We sought the biaxial strain in the (001) plane at which ScAl4InN6 (Cm) had a minimum direct gap of 3.15 eV, within 0.02 eV, and answered the question with PBE in CP2K. Calculations could be performed at -3, -1.5, 0, +1.5 and +3 %, and at these settings alone.

The first run, at 0 %, gave 2.90 eV. As the result lay below the target and the direction was not yet known, a second run was made at +3 %. This gave 2.34 eV. A linear estimate from the last two runs placed the target near −1.3 %. The run was made at the nearest available setting, −1.5 %, and gave 3.12 eV. The last step had gone the right way but not far enough, so the next run went further, to −3 %, and gave 3.16 eV. Since the value was within the tolerance, the search concluded, having required four runs in all. By interpolation between the runs, exactly 3.15 eV corresponded to about −2.62 %.